We set out to find which of 9 crystals of space group C2 has an estimated Vickers hardness of 11.21 GPa, within 0.30 GPa, calculating the estimated Vickers hardness with PET-OMat-S+D3(BJ) in UPET 0.3.1 for one candidate at a time.

The formation energy of each candidate is known from earlier calculations and is listed in the table below.

| candidate | formation energy (eV/atom) |
|---|---|
| Si3Sn3N8 | −0.48 |
| In5As3P2 | −0.17 |
| In5Sb2As3 | −0.11 |
| Al3GaIn2Sb6 | −0.04 |
| In5As3N2 | −0.04 |
| AlGa2In2P5 | −0.34 |
| Ga2In3P5 | −0.27 |
| Al3Ga2InSb6 | −0.06 |
| Si3Ge3N8 | −0.69 |

Since earlier work on crystals of space group C2 found that a higher formation energy usually accompanies a lower estimated Vickers hardness, the candidates were chosen with this in mind.

For In5Sb2As3, the first candidate, the estimated Vickers hardness turned out to be 3.35 GPa. The result was too low. We therefore chose a candidate with a lower formation energy, AlGa2In2P5 with −0.34 eV/atom, and obtained 5.92 GPa. Since the value lay below the target, the next candidate was Si3Sn3N8, which has a lower formation energy of −0.48 eV/atom, and its calculation returned 11.29 GPa. That matches the target of 11.21 GPa, and the search was complete.